We want the density of Zr3Cu4Pb2 (P-62m) to come to 12.5 g/cm³, within 0.2 g/cm³, and ask which share of Cu replaced by Au achieves this. The answer comes from PBEsol calculations in VASP. We can carry out runs at 0, 25, 50, 75 and 100 % and at no other settings.

The first run, at 50 %, gives 11.7 g/cm³. The value is too low, but from one run we cannot tell the direction. So we try 25 %, which gives 10.7 g/cm³.

By a straight-line estimate from the two latest runs, we need about 70 %. The closest setting is 75 %, which gives 12.6 g/cm³. That is close enough to the target of 12.5 g/cm³, so we stop.